## Finding the share of Ge replaced by Si that gives ZnGeP2 (P-4m2) a set transverse speed of sound

At which share of Ge replaced by Si would the transverse speed of sound of ZnGeP2 (P-4m2) come to 3.93 km/s, within 0.03 km/s? We answered this with HSE06 runs in the unnamed code. Only the settings 0, 33.3, 66.7 and 100 % were accessible to the calculations.

A first run at 100 % gave 4.11 km/s. Because the first run, at an extreme setting, already gave a value that was too high, the search could only move in one direction. 33.3 % came next and gave 3.75 km/s. From a straight line through the last two points, the target lay at about 67 %. The run at 66.7 %, the nearest setting, gave 3.92 km/s. At 66.7 %, with 3.92 km/s, the target of 3.93 km/s was met. The search took three runs.